Which pressure brings the density of TiRuO3 (R3c) to 6.796 g/cm³, give or take 0.010 g/cm³? The calculations below, done with PBEsol in Quantum ESPRESSO, settle it. Settings other than 0, 2.5, 5 and 10 GPa could not be run, so only those values are covered.

I began at 2.5 GPa and got 6.605 g/cm³.
The value so far is too low. Since pressure raises the density, the next setting to try is 5 GPa, which gave 6.668 g/cm³.
A straight line through the last two runs reaches the target at about 10.1 GPa. The nearest available setting is 10 GPa, which gives 6.790 g/cm³.
That matches 6.796 g/cm³ within tolerance, so the search is done.